The task is to pick, from 13 films with (11-20) faces, a crystal whose electron affinity is 4.008 eV, within 0.070 eV. The electron affinity is computed with optB88-vdW in CP2K, one candidate after another. For the structures themselves, a relaxation with PBE was done first, and these calculations start from it.

The table below lists the band gap of each candidate, as known from earlier calculations.

| candidate | crystal structure | film | band gap (eV) |
|---|---|---|---|
| Pb2SeS(11-20) | R-3m | 4.3 Å | 1.66 |
| Ge4SnC(11-20) | P3m1 | 3.9 Å | 0.29 |
| B2PN(11-20) | P3m1 | 8.7 Å | 1.02 |
| Ge2SnTeSe2(11-20) | P3m1 | 6.2 Å | 0.69 |
| Al3As2P(11-20) | P3m1 | 6.0 Å | 0.43 |
| NaYS2(11-20) | R-3m | 6.0 Å | 1.65 |
| Al3Ga2SbAs4(11-20) | R3m | 6.2 Å | 0.31 |
| Cu3AuSO(11-20) | R3m | 6.6 Å | 0.98 |
| AlGaIn2N4(11-20) | P3m1 | 8.4 Å | 0.73 |
| AlGaB2N4(11-20) | P3m1 | 4.3 Å | 1.50 |
| TiSiC2(11-20) | P6_3mc | 8.0 Å | 0.92 |
| Al4GaSbAs4(11-20) | R3m | 6.2 Å | 0.30 |
| SiGe3(11-20) | P3m1 | 6.0 Å, H-capped | 1.97 |

For films with (11-20) faces, earlier results show that those with a larger band gap mostly have a smaller electron affinity. That helps decide which candidate to try next.

1. For the first calculation I took Pb2SeS(11-20). The result is 3.268 eV.
2. Too low, so the next choice is Cu3AuSO(11-20), whose band gap is smaller at 0.98 eV. The result is 4.502 eV.
3. The value is above the target. A crystal with a larger band gap is needed, so I took AlGaB2N4(11-20) (band gap of 1.50 eV), and it gives 3.760 eV.
4. That falls short, so the next candidate is B2PN(11-20), with a smaller band gap of 1.02 eV. Its result is 3.966 eV.

So B2PN(11-20) is the answer, with 3.966 eV. In total this needed four runs.